**The density of Mo2Se3S (Pmn2_1) as a function of biaxial strain in the (001) plane, with a search for a target value**

For Mo2Se3S (Pmn2_1), I want the biaxial strain in the (001) plane that puts the density at 6.547 g/cm³, within 0.010 g/cm³. The runs use MACE-MPA-0+D3(BJ) in MACE. I could only run the calculations at -2.4, -1.6, -0.8 and 0 %.

My first run is at 0 % and yields 6.466 g/cm³.

The last result was too low. Since stretching a crystal usually lowers its density, the target lies toward −0.8 %, and that run gave 6.542 g/cm³.

With this, the search is done. The result is within the tolerance, and it took two runs.